Search over pressure for a set maximum zone-centre phonon frequency without LO shift of MoSe2 (P6_3/mmc)

Target: a maximum zone-centre phonon frequency without LO shift of 352.36 cm⁻¹ for MoSe2 (P6_3/mmc), within 0.40 cm⁻¹. To get there, the pressure is changed and each run is calculated in VASP with PBE+D3(BJ). The available settings are 0, 1, 2 and 4 GPa, and no others can be run.

Starting at 0 GPa, the calculation gives 350.08 cm⁻¹. First run used the outermost setting, and the value was too low. That leaves settings on one side only. Next: 1 GPa, which gives 352.32 cm⁻¹. Target reached, and the search ends after two runs.